### Search over strain along [001] under uniaxial stress for a target minimum direct gap in AlBAs2 (I2_12_12_1)

The task is to find the strain along [001] under uniaxial stress at which the minimum direct gap of AlBAs2 (I2_12_12_1) reaches 0.582 eV, within 0.010 eV, using PBEsol calculations in VASP 6.6.1. The available settings were limited to -3, -2, -1 and 0 %.

At -1 %, the first run yields 0.694 eV. Since the value is above the target and a single run gives no direction, a second run follows at -3 %, giving 0.475 eV.

Drawing a straight line through the last two results puts the target at about -2.0 %. Of the available settings, -2 % is nearest, and it gives 0.583 eV. This is within the tolerance, and the search ends after three runs.